At which biaxial strain in the (100) plane does the density of HfSnPb2O6 (I4/m) reach 10.00 g/cm³, within 0.02 g/cm³? Calculations with PBEsol in VASP answer this. The available settings are limited to -1.6, -0.8, 0, +0.8 and +1.6 %.

The search starts at 0 %, with a result of 9.90 g/cm³.

The current value is too low. It is known that stretching a crystal usually lowers its density. The next setting is therefore −0.8 %, giving 9.99 g/cm³. This meets the target within the tolerance. The search ends after two runs.